This memo tracks a search on Al6CuIr (P-6m2). The pressure is varied until the lattice parameter a is 4.3243 Å within 0.0030 Å. All runs use PBE in GPAW 26.7.0. Runs are possible at 0, 1.5, 3 and 6 GPa only.

We begin at 3 GPa and get 4.3084 Å. The last result was too low. The next step follows because pressure usually shortens the lattice parameters. It is 0 GPa, which gives 4.3429 Å. A straight line through the last two runs reaches the target at about 1.6 GPa. The nearest available setting is 1.5 GPa. It gives 4.3253 Å. The target was 4.3243 Å. This result is within the tolerance, so the search stops.